This record addresses the following question: at which pressure does the density of ZnSe (zinc blende) reach 5.309 g/cm³, within 0.008 g/cm³? The answer is determined by calculations with r2SCAN in the unnamed code. Results exist for the settings 0, 0.5, 1 and 2 GPa only. Intermediate settings were not computed.

Starting at 2 GPa, the value obtained is 5.426 g/cm³.

As pressure raises the density, and the value obtained so far was too high, the search continued with 0.5 GPa. The result was 5.312 g/cm³.

This is within the tolerance, and the search ends here.